### Matching the minimum direct gap of HfSi2SnO8 (Pm) to a target through the biaxial strain in the (001) plane

Question: which biaxial strain in the (001) plane gives HfSi2SnO8 (Pm) a minimum direct gap of 2.135 eV, to within 0.004 eV? Runs with SIESTA 5.4.2 at the AM05 level settle it. Relaxation of the structures was done earlier with PBEsol. The calculations are limited to 0, +1, +2 and +3 %.

At +3 %, the starting value is 2.050 eV. Since the first run was already at an end of the range and came out too low, all remaining settings lie on one side. +2 % is next and gives 2.086 eV. A linear estimate from the last two runs puts the target at about +0.6 %, so we run the closest setting, +1 %, and get 2.115 eV. A straight line through the last two runs reaches the target near +0.3 %. The nearest available setting, 0 %, gives 2.135 eV. That is within tolerance, so no further run is needed. The search took four runs.